Which of 14 crystals that contain silver has an elastic constant C11 of 286 GPa, within 9 GPa? The elastic constant C11 is calculated for one candidate at a time, with PBEsol in the unnamed plane-wave code. Table of formation energies, one per candidate, from earlier calculations:

\begin{tabular}{lrr}
\hline
candidate & structure & formation energy (eV/atom) \\
\hline
ScAgO2 & R-3m & -2.324 \\
TiCoAg2 & P4mm & -0.035 \\
TaCo2Ag & P4/mmm & 0.049 \\
Ti3Ag & Cu3Au type & 0.064 \\
ZnCuAgGeS4 & I-4 & -0.427 \\
SrAl2Ag & P4/mmm & -0.106 \\
TaNbAg2 & P4/mmm & 0.280 \\
LiAg7 & Fm-3m & -0.068 \\
TiAg3 & P4/mmm & 0.024 \\
Sc2CuAgS4 & I-4 & -1.148 \\
GaAgSnS4 & I-4 & -0.458 \\
TiCuAgW & P4mm & 0.117 \\
InAgS2 & R-3m & -0.398 \\
LiAl2AgTe4 & I-4 & -0.483 \\
\hline
\end{tabular}

The search relies on earlier results for crystals that contain silver. In these, the elastic constant C11 is mostly higher where the formation energy is higher.

GaAgSnS4 is calculated first. It gives 47 GPa.

The result is below the target. TaNbAg2 has a higher formation energy (0.280 eV/atom) and is tried next. It gives 285 GPa.

This is the crystal the search was for. The search ends.